Finding the strain along [010] under uniaxial stress that gives Si6GeSn (Amm2) a chosen transverse strain

For Si6GeSn (Amm2) I look for the strain along [010] under uniaxial stress at which the transverse strain comes to 0.420 %, within 0.040 %, using GFN1-xTB calculations in tblite. For this question I work with the settings -1.6, -0.8, +0.8 and +1.6 % only, because those are the ones at which a run can be done.

I begin at -0.8 %, which gives 0.222 %. Since the value is too low and a crystal that is stretched in one direction usually shrinks across it, I shift to -1.6 %. The result there is 0.441 %. That meets the target 0.420 % within the tolerance, and I stop. Interpolating between the runs, I would expect exactly 0.420 % at about -1.523 %.